Which of these 8 films with (11-20) faces has a surface energy of 0.34 J/m², within 0.04 J/m²? The surface energy is calculated for one candidate at a time with SevenNet-l3i5 in SevenNet 0.13.0. From earlier calculations, we already know the mean nearest-neighbour distance of every candidate. The table lists them.

| candidate | crystal structure | film | mean nearest-neighbour distance (Å) |
|---|---|---|---|
| Ti2VCN2(11-20) | P3m1 | 7.4 Å | 1.9666 |
| MgAlInO4(11-20) | R3m | 6.6 Å | 1.9213 |
| Al5As3P2(11-20) | R3m | 8.0 Å | 2.4035 |
| FeNiPt(11-20) | P3m1 | 6.7 Å | 2.3639 |
| CrCuSe2(11-20) | R3m | 5.5 Å | 2.3904 |
| CoNiSi4(11-20) | R-3m | 7.5 Å | 2.3157 |
| MgIn2N2(11-20) | R-3m | 6.7 Å | 2.1509 |
| NaS(11-20) | P6_3/mmc | 9.0 Å | 2.4698 |

Earlier results for films with (11-20) faces show that those with a larger mean nearest-neighbour distance mostly have a lower surface energy. We use this to choose the next candidate.

Candidate one is MgAlInO4(11-20), which gives 1.11 J/m². That is too high, so next is a crystal with a larger mean nearest-neighbour distance. This is MgIn2N2(11-20), at 2.1509 Å, and it gives 0.95 J/m². The last result sits above the target. Next comes CoNiSi4(11-20), with its larger mean nearest-neighbour distance of 2.3157 Å, and it gives 1.42 J/m². CoNiSi4(11-20) went the wrong way, which shows that the mean nearest-neighbour distance alone does not settle it. Since the result is too high, we turn to NaS(11-20), which has a larger mean nearest-neighbour distance (2.4698 Å). It gives 0.35 J/m². That matches 0.34 J/m² within the tolerance, so this is our crystal.